# Finding a crystal of the desired band gap among crystals that contain sulfur

The search covered 10 crystals that contain sulfur, and the aim was a band gap of 0.75 eV, within 0.06 eV. The band gap was obtained for each candidate in turn with PW91 in GPAW. The crystal structures had been relaxed beforehand with r2SCAN. For every candidate, the mean atomic mass had been known beforehand. The values are given below.

\begin{tabular}{lrr}
\hline
candidate & structure & mean atomic mass (u) \\
\hline
ZnAg2GeS4 & I-42m & 60.2 \\
CdHgS2 & Pmn2\_1 & 94.3 \\
TlBiS2 & R-3m & 119.4 \\
CaMg2CdS4 & Cm & 41.2 \\
Ta2S5 & Cmmm & 74.6 \\
Ga2HgS4 & I-4 & 66.9 \\
Zn4Cd2Te2SeS3 & Cm & 76.4 \\
ZrSi2SnSO7 & Cm & 34.2 \\
KCrS2 & R-3m & 38.8 \\
GeS & wurtzite & 52.3 \\
\hline
\end{tabular}

Previous results had indicated that, among crystals that contain sulfur, a higher mean atomic mass usually meant a smaller band gap, and candidates were chosen with this in view. For KCrS2, the first candidate, the band gap was 1.25 eV. As the value was above the target, ZnAg2GeS4 was calculated next, having a higher mean atomic mass, 60.2 u. It gave 0.59 eV. A straight line through the two most recent results met the target at a mean atomic mass of about 55.0 u. Since GeS came nearest with 52.3 u, it was taken next and gave 1.00 eV. At this stage the search was ended, having found no crystal that met the requirement. The guiding rule, applied to the results so far, called for a mean atomic mass between 52.3 u and 60.2 u. The untried candidates were examined and none lay within those bounds. ZnAg2GeS4 had given the nearest result, with 0.59 eV.